Locating a crystal with a specified elastic constant C13 among crystals that contain germanium

This workflow searches 14 crystals that contain germanium for an elastic constant C13 of 85.34 GPa, accepting results within 4.00 GPa. Each candidate is calculated in turn with PET-MAD-S 1.6 in UPET. Values of mean nearest-neighbour distance from earlier calculations are available for all candidates:

| candidate | mean nearest-neighbour distance (Å) |
|---|---|
| Si4GeC5 (I-4) | 1.90 |
| GeO2 (P4_2/mnm) | 1.88 |
| HfGe5N8 (R-3m) | 1.94 |
| MgAg2GeSe4 (I-4) | 2.47 |
| Ge3Sn (P-4m2) | 2.54 |
| Ti4ZnGeC2 (P-6m2) | 2.27 |
| Zr3Ge3N8 (R-3m) | 2.05 |
| Li2MgGe2Sn (R3m) | 2.67 |
| MgGeN2 (P3m1) | 1.87 |
| Hf5GeN8 (R-3m) | 2.08 |
| SiGe (wurtzite) | 2.40 |
| Cd2SiGeO6 (R3) | 1.89 |
| RuSiGe (P4/nmm) | 2.42 |
| GePbP2 (I-42d) | 2.48 |

In earlier results for crystals that contain germanium, crystals whose mean nearest-neighbour distance is larger mostly have an elastic constant C13 that is lower. This trend steers the search.

1. The calculation for Si4GeC5, the first candidate, yields an elastic constant C13 of 123.51 GPa.
2. As the value exceeds the target, a crystal with a larger mean nearest-neighbour distance is chosen next. This is Zr3Ge3N8, at 2.05 Å, and the result is 135.39 GPa.
3. The rule of thumb fails for Zr3Ge3N8, whose result lies further from the target. The mean nearest-neighbour distance alone does not decide the outcome, and the search carries on. As the value exceeds the target, a crystal with a larger mean nearest-neighbour distance is chosen next. This is SiGe, at 2.40 Å, and the result is 33.36 GPa.
4. A linear estimate from the last two results suggests a mean nearest-neighbour distance of roughly 2.22 Å. The nearest remaining candidate is Ti4ZnGeC2, at 2.27 Å, which yields 85.60 GPa.

This is the crystal the search was looking for, so it ends here.